Sought here is the pressure that gives HgS (P3_221) a lattice parameter c of 9.51 Å within 0.01 Å. The values come from rev-vdW-DF2 in VASP. At settings other than 0, 0.5, 1, 1.5 and 2 GPa, no runs can be done.

A first calculation at 0 GPa returns 9.55 Å. Next is 1 GPa, chosen because pressure usually shortens the lattice parameters and the value so far is too high. It gives 9.48 Å. A straight line through the last two runs reaches the target at about 0.57 GPa. The nearest available setting, 0.5 GPa, gives 9.51 Å. This falls within the tolerance, so the search for 9.51 Å ends with three runs.